**Finding the strain along [010] under uniaxial stress that gives SiSn2 (Imma) a chosen mean nearest-neighbour distance**

This section asks what strain along [010] under uniaxial stress brings the mean nearest-neighbour distance of SiSn2 (Imma) to 2.6368 Å. A tolerance of 0.0004 Å applies, and the calculations use r2SCAN in VASP. No settings other than -0.5, 0, +0.5 and +1 % can be run.

The initial run is made at -0.5 % and gives 2.6313 Å. The value so far is too low. It is known that stretching a crystal usually moves its atoms apart. The next run therefore uses +0.5 %, which gives 2.6366 Å. This meets the target of 2.6368 Å within the tolerance. Two runs were needed in total.